The aim is to find the biaxial strain in the (0001) plane at which In6SbAs2P3 (P31m) has a density of 5.10 g/cm³, to within 0.01 g/cm³. Calculations use GFN1-xTB in tblite 0.8.0. The choice of setting is limited to -2, -1, 0, +1 and +2 %.

We start at 0 %. The result is 5.18 g/cm³. So far the value is too high. We know that stretching a crystal usually lowers its density. The search therefore moves to +1 % and obtains 5.12 g/cm³. We go further in the same direction, to +2 %. The result is 5.06 g/cm³. Between +1 % and +2 % there is no further setting to try. Their results enclose 5.10 g/cm³, yet neither is within the tolerance. The closer one is +1 %, at 5.12 g/cm³. A linear estimate places the target near +1.3 %.

All runs described above are listed here in order.

| strain (%) | density (g/cm³) |
|---|---|
| 0 | 5.18 |
| 1 | 5.12 |
| 2 | 5.06 |